The question was at which biaxial strain in the (001) plane the mean nearest-neighbour distance of Hg4TeS3 (I-42m) would reach 2.615 Å, within 0.001 Å, and we answered it with PET-MAD-S 1.6 calculations in UPET. Only the settings -1.2, 0, +1.2 and +2.4 % are admissible for the calculations.

Our first try was at +1.2 %, which came out at 2.610 Å.

Since stretching a crystal usually moves its atoms apart, and our value was too low, we went to +2.4 % next. It came out at 2.615 Å. That was within the tolerance, so we stopped there.